Which biaxial strain in the (001) plane gives Sc5AlN6 (C2/m) the wanted volume per atom

I looked for the biaxial strain in the (001) plane that brings the volume per atom of Sc5AlN6 (C2/m) to 11.24 Å³, within 0.03 Å³, using PBE in GPAW and trying one setting after another. Runs are possible only at -2, -1, 0, +1 and +2 %, so that is the set of settings to choose from.

The first run, at 0 %, gave 11.01 Å³.

The value so far was too low, and since stretching a crystal usually gives it more volume, the next setting had to lie on the side that corrects this. I chose +2 %, which gave 11.34 Å³.

From a linear estimate based on the last two runs, the target should lie near +1.4 %, so I went to the nearest available setting, +1 %, and got 11.18 Å³.

The search ended without a match. The target of 11.24 Å³ lies between the results for the neighbouring settings +1 % and +2 %, but neither comes within the tolerance. +1 % is the closer one, giving 11.18 Å³. Interpolating linearly between the two, the target would be reached at about +1.4 %.